Target density for Ta5Ge3 (I4/mcm): search over biaxial strain in the (001) plane

This search targets a density of 14.275 g/cm³, within 0.020 g/cm³, for Ta5Ge3 (I4/mcm), varying the biaxial strain in the (001) plane. All runs use r2SCAN in VASP 6.6.1. Runs can be performed at -1, -0.5, 0, +0.5 and +1 %, and at no other setting.

At 0 %, the first run yields 14.097 g/cm³.

It is known that stretching a crystal usually lowers its density. As the value was too low, the search moved to -1 %, and the result was 14.265 g/cm³.

The deviation from the target is within the tolerance. The search therefore ends.